A mean nearest-neighbour distance of 2.47 Å, within 0.02 Å, is to be found among 16 crystals of space group P-62m that contain nickel. Calculations with PBEsol in VASP are carried out for one candidate at a time. The mean atomic mass of each candidate is already known and is listed in the table below.

```
candidate    mean atomic mass (u)
Ni2As                        64.1
CoNiP                        49.5
CrNiP                        47.2
Zr6Ga2Ni                     82.8
Zr3Ta3NiGe2                 113.4
LaZnNi                       87.7
FeNiAs                       63.2
Ti3Ni3Si2B                   43.0
Ga2Ni6P                      58.1
Ta6NiGe2                    143.3
NiPdSi                       64.4
Zr3Al3NiCu2                  60.0
CrNiAs                       61.9
TiGaNi                       58.8
ZnNiAg                       77.3
CrNiSb                       77.5
```

Earlier results for crystals of space group P-62m that contain nickel show that those with a higher mean atomic mass mostly have a larger mean nearest-neighbour distance. This is used to guide the choice of candidates.

For the first candidate, FeNiAs, the calculation gives 2.31 Å. A crystal with a higher mean atomic mass is needed because the last value is too low. The choice falls on LaZnNi (mean atomic mass 87.7 u), which gives 2.72 Å. A linear estimate from the last two results puts the target at a mean atomic mass of about 72.8 u. The closest remaining candidate is ZnNiAg (77.3 u), for which 2.46 Å is obtained. With this, the crystal that was sought has been found.